The search covers 8 crystals that contain aluminium. Target: a mean nearest-neighbour distance of 2.74 Å, within 0.02 Å. Each candidate is calculated in turn, with r2SCAN+SOC in the unnamed code.

Each candidate's mean atomic mass is listed below. No calculation is needed for it.

| candidate | structure | mean atomic mass (u) |
|---|---|---|
| GaAlP2 | P3m1 | 40 |
| AlInPt6 | P4/mmm | 164 |
| AlInAu6 | P4/mmm | 165 |
| AlAu | P4/nmm | 112 |
| GaAlAs2 | P3m1 | 62 |
| GaAlSb2 | P3m1 | 85 |
| Al2SbAs | P4/mmm | 63 |
| LaAlO3 | R-3c | 43 |

Among crystals that contain aluminium, a higher mean atomic mass mostly goes with a larger mean nearest-neighbour distance. Earlier results show this. The choice of candidate follows it. The opening candidate, GaAlAs2, yields 2.45 Å. The result falls short of the target. So the search moves to a higher mean atomic mass, picking AlAu (112 u). The result is 2.56 Å. The result is too low. Next is AlInPt6, with a higher mean atomic mass (164 u). It gives 2.74 Å. This is the crystal that was looked for. The search took three runs.